Finding the pressure that sets the mean nearest-neighbour distance of BP (zinc blende)

Goal: the pressure where BP (zinc blende)'s mean nearest-neighbour distance comes to 1.937 Å, within 0.003 Å. Calculations are done with PET-OMAD-S in UPET 0.3.1. We can run the calculation at 0, 5, 10 and 20 GPa only.

The calculation at 0 GPa comes first. It gives 1.957 Å. The result is too high. Recall that pressure usually brings the atoms closer together. We therefore try 10 GPa and get 1.920 Å. Draw a straight line through the last two results. It meets the target near 5.4 GPa. So the next run is at 5 GPa, which gives 1.937 Å. This is within the tolerance of the target value. We stop here after three runs.